Using VASP with LDA, candidates among 10 films with (110) faces are calculated one by one until one has an ionisation energy of 4.53 eV, within 0.06 eV. Known mean nearest-neighbour distance values for the candidates, from earlier calculations:

\begin{tabular}{lrrr}
\hline
candidate & crystal structure & film & mean nearest-neighbour distance (Å) \\
\hline
Si6PN5O3(110) & – & 14 Å, P at the surface & 1.6874 \\
BP(110) & zinc blende & 6.4 Å & 1.8972 \\
Pb5SeS4(110) & I4/mmm & 8.8 Å & 2.8595 \\
HfSiO4(110) & I4\_1/amd & 9.2 Å & 1.7084 \\
PbSe(110) & rock salt & 8.7 Å & 2.8255 \\
In5Sb3As2(110) & – & 11 Å, As at the surface & 2.7051 \\
In3P2N(110) & – & 12 Å, N at the surface & 2.3268 \\
Mg3ZnS4(110) & P4/mmm & 10.2 Å & 2.4719 \\
AlAs(110) & zinc blende & 8.1 Å & 2.4219 \\
ZrSnS4(110) & Imma & 10.2 Å & 2.4381 \\
\hline
\end{tabular}

Guide for the choice: in earlier results for films with (110) faces, a larger mean nearest-neighbour distance mostly comes with a lower ionisation energy. The first calculation, for HfSiO4(110), gives 8.20 eV. Since the value is too high, a crystal with a larger mean nearest-neighbour distance is chosen next. This is Pb5SeS4(110), with 2.8595 Å, and it gives 4.55 eV. This crystal fits the target, and the search ends after two runs.